# Finding a crystal with a wanted band gap among crystals of four elements

Here we look for a crystal with a band gap of 3.30 eV, within 0.10 eV, among 14 crystals of four elements. One candidate at a time is calculated with TPSS using VASP 6.6.1. As a preparation step, all crystal structures were relaxed with PBE. The mean atomic mass of each candidate is already known, as listed in the table below.

```
candidate   structure  mean atomic mass (u)
HfVCo2Si2      Pmc2_1                  67.2
AlSb3As2P2       Pmm2                  75.5
Sc2AlInO6          Cm                  32.8
Sr2HfSnO6      P4/mbm                  56.8
PdPt3Si3Ge         Pm                 106.1
Zr2GaNi8Ag        R3m                  69.1
Nb3V3GeSn        Pmm2                  77.9
Al6Sb3As2P         Pm                  59.0
ZrHf2TiO8        C222                  52.0
HfZn2SnO6          R3                  52.4
La2AlBiO6      P4/mmm                  61.0
CoNi2PtSi4         Pm                  60.5
ScTaPb2S6        C2/m                  83.3
La2AlBiO6       P-6m2                  61.0
```

Since earlier results for crystals of four elements show that a higher mean atomic mass mostly comes with a smaller band gap, the mean atomic mass gives us a hint about where to look.

The first candidate is AlSb3As2P2, and its band gap comes out as 0.00 eV. Because the result is too low, we choose Sc2AlInO6, whose mean atomic mass of 32.8 u is lower. Its result is 3.59 eV. Because the result is too high, we choose HfZn2SnO6, whose mean atomic mass of 52.4 u is higher. Its result is 2.59 eV. This is too low, so a crystal with a lower mean atomic mass is taken next: ZrHf2TiO8, with 52.0 u. It gives 3.07 eV. After four runs, it is time to take stock. The rule behind the search, together with the results we have, places the wanted mean atomic mass between 32.8 u and 52.0 u. No candidate that is still untried lies in that range. Of everything computed, ZrHf2TiO8 came nearest, at 3.07 eV.